This search uses PBEsol in GPAW to calculate the maximum gap near the Fermi level of 13 point defects in crystals that contain germanium, one at a time, until one comes to 0.995 eV within 0.080 eV.

The table below shows each candidate's distance to the site's neighbours, as found in earlier calculations.

<table>
<tr><th>candidate</th><th>crystal structure</th><th>defect</th><th>mean distance to neighbours (Å)</th></tr>
<tr><td>Rb2GeS3</td><td>C2/m</td><td>16.7% Br</td><td>2.9025</td></tr>
<tr><td>GeSe2</td><td>Fdd2</td><td>Ga-doped, cell of 36 atoms</td><td>2.4289</td></tr>
<tr><td>SiGeN2O</td><td>Cc</td><td>Br-doped, cell of 30 atoms</td><td>2.4972</td></tr>
<tr><td>SiGe</td><td>Cm</td><td>Al-doped, cell of 30 atoms</td><td>2.4522</td></tr>
<tr><td>SiGeO4</td><td>Cmmm</td><td>V-doped, cell of 24 atoms</td><td>1.9068</td></tr>
<tr><td>SiGe2</td><td>P3m1</td><td>Sb-doped, cell of 36 atoms</td><td>2.6416</td></tr>
<tr><td>GeSb2Te4</td><td>–</td><td>Ga-doped, sheet, cell of 28 atoms</td><td>2.9307</td></tr>
<tr><td>Si5Ge</td><td>I-4m2</td><td>Mg-doped, cell of 30 atoms</td><td>2.5695</td></tr>
<tr><td>Si3GeO8</td><td>C2</td><td>Al-doped, cell of 24 atoms</td><td>1.7483</td></tr>
<tr><td>Si3Ge</td><td>Cm</td><td>2.78% B</td><td>2.0804</td></tr>
<tr><td>Si7Ge3</td><td>R3m</td><td>Sb-doped, cell of 30 atoms</td><td>2.5862</td></tr>
<tr><td>GeSe</td><td>–</td><td>12.5% Al, sheet</td><td>2.5507</td></tr>
<tr><td>GePbB2O6</td><td>R-3</td><td>Si-doped, cell of 40 atoms</td><td>1.7077</td></tr>
</table>

In earlier results for point defects in crystals that contain germanium, a smaller maximum gap near the Fermi level mostly came with a larger distance to the site's neighbours, so the distance to the site's neighbours serves as a guide.

For the first candidate, Al-doped Si3GeO8, the calculated maximum gap near the Fermi level is 4.365 eV.

The result is above the target. Moving to a larger distance to the site's neighbours, we try Rb2GeS3 with 16.7% Br (2.9025 Å), which gives 0.983 eV.

That matches 0.995 eV closely enough, so this crystal is the one.